Target: a band gap of 1.8 eV (tolerance 0.1 eV) among 11 crystals that contain silver. I run HSE06 in VASP 6.6.1 on one candidate after another. Before these calculations I had relaxed all crystal structures with r2SCAN. The candidates with their known mean atomic mass:

| candidate | mean atomic mass (u) |
|---|---|
| In4AgAu3O8 (Imm2) | 80 |
| CuAgHgGeTe4 (Ama2) | 119 |
| ZnAg2GeTe2Se2 (P1) | 96 |
| KMnAgCl6 (P312) | 46 |
| Ag3SeNO3 (R3c) | 58 |
| GaInAg2S4 (I-42m) | 66 |
| LiScAg2Cl6 (Fm-3m) | 48 |
| CuAgC4N6 (Amm2) | 25 |
| CuAg (R-3m) | 86 |
| AgPt (CsCl type) | 151 |
| AlAg2BS4 (I-4) | 48 |

I go by a trend from earlier results for crystals that contain silver: the ones with a higher mean atomic mass mostly have a smaller band gap.

First candidate: GaInAg2S4. Its band gap comes out as 1.6 eV. Too low. I switch to a lower mean atomic mass, choosing Ag3SeNO3 at 58 u: 1.8 eV. That is the one. I stop here.